Looking for the biaxial strain in the (001) plane that gives TaNb3N4 (Pmm2) a mean nearest-neighbour distance of 2.202 Å (within 0.001 Å). Using PET-MAD-S 1.6 in UPET 0.3.1. We can compute at -1.5, -1, -0.5 and 0 % and at no other settings.

First calculation at −1 % gives 2.192 Å. So far the value is too low. We know that stretching a crystal usually moves its atoms apart. That points to 0 %, which gives 2.203 Å. The result is within the tolerance. The search is finished after two runs. Interpolating between runs, exactly 2.202 Å would come at about −0.091 %.